Using PET-MAD-S 1.6 in UPET, we look for the biaxial strain in the (001) plane that brings the mean nearest-neighbour distance of CdS (zinc blende) to 2.530 Å, within 0.001 Å. Calculations are available at -3.6, -2.4, -1.2 and 0 % and at no other settings.

The first run, at 0 %, gives 2.544 Å. At this point the value is too high. It is known that stretching a crystal usually moves its atoms apart, so the search moves to -1.2 %. The result there is 2.540 Å.

A straight line through the last two runs reaches the target at about -4.2 %. The nearest available setting is -3.6 %, which gives 2.530 Å. This is within the tolerance, so the search ends after three runs.